Among 11 crystals of space group I4/mmm, one is sought whose elastic constant C12 equals 62 GPa, to within 3 GPa. Candidates are calculated one after another with PET-OMAD-S, using UPET. The table below lists the mean nearest-neighbour distance of every candidate, taken from earlier calculations.

| candidate | mean nearest-neighbour distance (Å) |
|---|---|
| Ti2Ag | 2.804 |
| Sc4AlN5 | 2.136 |
| CaPd2Si2 | 2.559 |
| Sc4GaN5 | 2.173 |
| Ca2Bi | 3.232 |
| LaNi2Si2 | 2.474 |
| CaPd2P2 | 2.468 |
| TaNi3 | 2.538 |
| LaNi2B2C | 1.887 |
| Al6Cu2Ru | 2.489 |
| Sc4InN5 | 2.215 |

In crystals of space group I4/mmm, a larger mean nearest-neighbour distance has usually been associated with a lower elastic constant C12. This observation, limited to crystals of space group I4/mmm, guides the order in which candidates are examined.

Starting with Sc4AlN5, the calculated elastic constant C12 amounts to 66 GPa. The value lies above the target. The next candidate is therefore Sc4GaN5, with a larger mean nearest-neighbour distance of 2.173 Å, and its calculation yields 60 GPa. This crystal is therefore the one sought, and the search concludes.